Pressure as a route to a target volume per atom in NbAlRu2 (Heusler)

At which pressure does the volume per atom of NbAlRu2 (Heusler) reach 13.762 Å³, within 0.030 Å³? Calculations with LDA in ABINIT answer this. Runs could be performed at 0, 3, 6, 9 and 12 GPa and at no other settings.

The first run, at 0 GPa, gives 14.086 Å³.

The value so far was too high. Since pressure lowers the volume per atom, the next run moved to 6 GPa, which gave 13.781 Å³. The result falls within the tolerance, which concluded the search.